Which of 12 films with (10-10) faces has an ionisation energy of 5.45 eV, within 0.08 eV? We calculate the ionisation energy one candidate at a time with PBE in CP2K 2026.2. All structures had previously been relaxed with PBEsol, a different method from the one used for the properties.

Values of the band gap from earlier calculations are available for all candidates and appear in the table that follows.

| candidate | crystal structure | film | band gap (eV) |
|---|---|---|---|
| Pb3Te2Se(10-10) | P-3m1 | 15.5 Å | 0.48 |
| MgZnO2(10-10) | R-3m | 5.2 Å | 0.62 |
| ZnO(10-10) | wurtzite | 5.6 Å | 1.36 |
| Sc2Al3InN6(10-10) | P31m | 9.8 Å | 2.12 |
| AlN(10-10) | wurtzite | 10.8 Å | 2.76 |
| ScGa2InO6(10-10) | P-3m1 | 11.5 Å | 1.88 |
| AlF3(10-10) | R-3c | 5.7 Å | 5.97 |
| BP(10-10) | wurtzite | 5.5 Å | 0.96 |
| GaN(10-10) | wurtzite | 5.5 Å | 1.93 |
| AlGa2N3(10-10) | – | 8 Å, Al at the surface | 1.81 |
| PtTe2(10-10) | CdI2 type | 3.5 Å | 0.43 |
| CdS(10-10) | wurtzite | 10.7 Å | 1.54 |

Since earlier results for films with (10-10) faces show a larger band gap mostly accompanying a higher ionisation energy, the search among them relied on this tendency. For the first candidate, MgZnO2(10-10), the calculation gives 4.10 eV. The result is below the target, so GaN(10-10), with a larger band gap of 1.93 eV, is calculated next and gives 5.72 eV. The straight line through the last two points reaches the target at a band gap near 1.71 eV, and AlGa2N3(10-10), whose band gap of 1.81 eV is closest among those left, yields 5.42 eV. This crystal therefore meets the target of 5.45 eV, which completes the search after three runs.